We look for the pressure that brings the lattice parameter a of Si3GeO8 (Fmm2) to 5.279 Å, to within 0.002 Å, with r2SCAN calculations run in VASP. Runs can be done only at 0, 3, 6 and 12 GPa.

Starting point: 0 GPa, giving 5.317 Å. The current result is too high. Because pressure usually shortens the lattice parameters, the step goes to 3 GPa. It gives 5.299 Å. A linear estimate based on the last two runs gives about 6.3 GPa. The closest setting available is 6 GPa, with 5.286 Å. The step was in the right direction but fell short. Continuing to 12 GPa gives 5.279 Å. That meets the target 5.279 Å within the tolerance. Search complete after four runs.